The question addressed is which of 10 crystals of space group P-6m2 has a mean nearest-neighbour distance of 1.7197 Å, within 0.0300 Å. The mean nearest-neighbour distance is calculated one candidate at a time with PBE+D3(BJ) in VASP.

Each candidate is listed below with its mean atomic mass, which was known beforehand.

```
candidate  mean atomic mass (u)
TiReSe2S2                  76.0
SnSeS                      76.6
InB3N4                     25.4
HfWSe4                    113.0
MgPbSe2                    97.4
NbWO4                      56.8
HfTaW2Se8                 113.2
ZrW3Se4S4                  90.6
WTeSe                     130.1
YIn2Bi2As                 135.2
```

In choosing candidates, use is made of earlier results for crystals of space group P-6m2, in which a larger mean nearest-neighbour distance was mostly found where the mean atomic mass was higher. A first calculation was made for HfWSe4, giving 2.6050 Å. Since the result was too high, NbWO4 was chosen next for its lower mean atomic mass of 56.8 u. A value of 2.0612 Å was obtained. That is too high, so the next candidate should have a lower mean atomic mass: InB3N4, with a mean atomic mass of 25.4 u. It gives 1.6997 Å. This is the crystal that was looked for, and no further candidates are examined. In total, three runs were required.